This search concerns Sr2Au2AsP (P-6m2) and its volume per atom. The target is 23.097 Å³, with a tolerance of 0.020 Å³. The setting to vary is the strain along [11-20] under uniaxial stress, and the runs use PBEsol+D3 in SIESTA 5.4.2. Runs can be carried out at -1.2, 0, +1.2 and +2.4 % and at no other settings.

At 0 %, the first run gives 22.854 Å³. At this point the value is too low. The relevant fact is that stretching a crystal usually gives it more volume. This points to +2.4 % as the next setting. The run gives 23.109 Å³.

This value is close enough to 23.097 Å³. The search ends after two runs. Exactly 23.097 Å³ would lie at about +2.29 %. This follows from interpolating between the runs.